To find the share of Zr replaced by Hf at which Zr3Ti5N4 (Amm2) has a volume per atom of 13.34 Å³ (within 0.01 Å³), I ran a series of PBEsol calculations with Quantum ESPRESSO 7.5. The calculations can only be done at 0, 33.3, 66.7 and 100 %, not at values in between.

Starting at 66.7 %, the calculation yields 13.26 Å³. This falls short of the target, but one point alone does not tell the direction, so the next run is at 100 %. It gives 13.18 Å³. Drawing a straight line through the two most recent points puts the target near 33 %, so the next run is at 33.3 %, the closest setting available, and it yields 13.33 Å³. That falls within the tolerance, so no further runs are needed.